Search over 8 crystals that contain lead for a volume per atom of 12.8 Å³, within 0.1 Å³. Method: PBEsol+U. Program: the unnamed code. One candidate per run.

The mean atomic mass is known for all candidates and is given here.

| candidate | structure | mean atomic mass (u) |
|---|---|---|
| Pb2TeSe | P3m1 | 155.2 |
| TaPb2BiO6 | P4/mmm | 90.0 |
| VPb2BiO6 | P4/mmm | 77.0 |
| ZrTiPb2O6 | P4mm | 64.9 |
| NbPb2BiO6 | P4/mmm | 81.2 |
| TiSnPb2O6 | P4/mmm | 67.7 |
| TiSnPb2O6 | Fm-3m | 67.7 |
| Ba2TiPbO6 | P4/mmm | 62.6 |

Among crystals that contain lead, those with a higher mean atomic mass mostly have a larger volume per atom. The search uses this. The first candidate is NbPb2BiO6. Its volume per atom is 15.0 Å³. This is too high. The next candidate is VPb2BiO6, whose mean atomic mass is lower, at 77.0 u. It gives 14.0 Å³. Too high. Next is a crystal with a lower mean atomic mass, TiSnPb2O6 (P4/mmm) at 67.7 u. Result: 12.8 Å³. This is the one that was looked for, with the target of 12.8 Å³ met.